Crystals of three elements screened for a target density

Which of 12 crystals of three elements has a density of 5.048 g/cm³, to within 0.200 g/cm³? Candidates are calculated one after another with PBE in CP2K.

The table below gives the known mean atomic mass for every candidate.

```
candidate  structure  mean atomic mass (u)
Si4GeC5          I-4                  24.5
BaTeO4        I4_1/a                  54.8
CaMg2As2       P-3m1                  47.7
PdRuSi2       Pmn2_1                  65.9
Sr4TeO3        Pm-3m                  65.8
NaAlO2          R-3m                  20.5
CaPd2Ge2      I4/mmm                  79.6
GaSb3N4        P-43m                  61.4
Ta5NbC6          P-6                  89.1
Hf2GeN4           Pm                  69.4
GaInN2            Cm                  53.1
TiZnGa2       P4/mmm                  63.2
```

The search is guided by earlier results for crystals of three elements: in these, a higher mean atomic mass is mostly accompanied by a higher density. Hf2GeN4 is taken as the starting candidate, and its density is found to be 7.656 g/cm³. With the value too high, CaMg2As2 is chosen next for its lower mean atomic mass of 47.7 u. The calculation returns 3.281 g/cm³. A linear estimate from the two most recent results places the target near a mean atomic mass of 56.5 u. The closest remaining candidate is BaTeO4 (54.8 u), which yields 5.062 g/cm³. This is close enough to the target of 5.048 g/cm³, and the search concludes with this crystal after three runs.